**The density of SrCoO3 (cubic perovskite) as a function of the biaxial strain in the (001) plane**

Using UPET with PET-OMat-S, runs at several settings were made to find the biaxial strain in the (001) plane at which the density of SrCoO3 (cubic perovskite) is 5.71 g/cm³, within 0.01 g/cm³. Only the settings -2.4, -1.6, -0.8 and 0 % were available for the runs.

The search begins at 0 %, where the result is 5.61 g/cm³. It is known that stretching a crystal usually lowers its density. As the current value was too low, this pointed towards −0.8 %, and that run returned 5.63 g/cm³.

The last step went in the right direction but not far enough, so the next run was made further on at −2.4 %, which gives 5.71 g/cm³. This value is sufficiently close to the target, and so no further runs were needed.